Screening crystals that contain copper for a chosen elastic constant C44

Which of these 10 crystals that contain copper has an elastic constant C44 of 20.96 GPa, within 4.00 GPa? To answer that, the candidates were calculated one at a time with r2SCAN in the unnamed plane-wave code.

Previous calculations provide the formation energy of all candidates, as follows:

```
candidate           formation energy (eV/atom)
CuSe (zinc blende)                       -0.19
TiCu (P4/mmm)                            -0.04
CuO (P4_2/mmc)                           -0.71
Cu2PtRh (I4/mmm)                          0.00
TiAlCu (I4mm)                            -0.32
TaAl5CuW (P4/mmm)                        -0.19
CuScO2 (R-3m)                            -2.60
Cu2PbS2 (I4/mmm)                         -0.35
AlCu2Pt (I-4m2)                          -0.51
AlCd2Cu5 (I4/mmm)                        -0.05
```

For crystals that contain copper, earlier results suggest a trend: the formation energy and the elastic constant C44 tend to rise together, so those with a higher formation energy mostly have a higher elastic constant C44. This guides which one to pick.

For the first run I took TiAlCu, and the result is 112.47 GPa. The result is above the target. I therefore moved to a crystal with a lower formation energy, namely CuScO2 (-2.60 eV/atom), which gives 20.85 GPa. This is close enough to the target of 20.96 GPa, so the search ends here, after two runs.